Searching crystals that contain magnesium for a given maximum zone-centre phonon frequency without LO shift

Candidates: 10 crystals that contain magnesium. Target maximum zone-centre phonon frequency without LO shift: 516 cm⁻¹, within 10 cm⁻¹. Method: MACE-MPA-0 in MACE, one candidate at a time. Each candidate has a mean nearest-neighbour distance from earlier calculations. These are listed below.

| candidate | structure | mean nearest-neighbour distance (Å) |
|---|---|---|
| Mg3MnZn2O6 | P3m1 | 2.00 |
| Mg3Zn2CuO6 | Cm | 1.98 |
| Li4MgPbO4 | C2/m | 2.00 |
| BaMgSO | R3m | 2.58 |
| MgSn2PbO6 | R3 | 2.13 |
| MgOsO3 | R-3 | 2.00 |
| BaMgPCl | P4/nmm | 2.67 |
| Mg2In2O5 | P6_3/mmc | 2.05 |
| MgZnGe2O6 | Cm | 1.82 |
| Mg2ZnHgS4 | Cm | 2.42 |

Earlier results for crystals that contain magnesium show a trend. Those with a larger mean nearest-neighbour distance mostly have a lower maximum zone-centre phonon frequency without LO shift. This guides the choice.

The first candidate is Mg2In2O5. Its maximum zone-centre phonon frequency without LO shift comes out at 645 cm⁻¹. The result exceeds the target. So the search moves to a larger mean nearest-neighbour distance, picking Mg2ZnHgS4 (2.42 Å). The result is 351 cm⁻¹. A straight line through the last two results puts the target at a mean nearest-neighbour distance of about 2.21 Å. Of the remaining candidates, MgSn2PbO6 comes nearest, at 2.13 Å. It gives 604 cm⁻¹. The target of 516 cm⁻¹ was not reached. The results point to a mean nearest-neighbour distance between 2.13 Å and 2.42 Å for the wanted crystal. This follows from the rule that guided the search. No untried candidate has a mean nearest-neighbour distance in that window. The best result was 604 cm⁻¹, for MgSn2PbO6.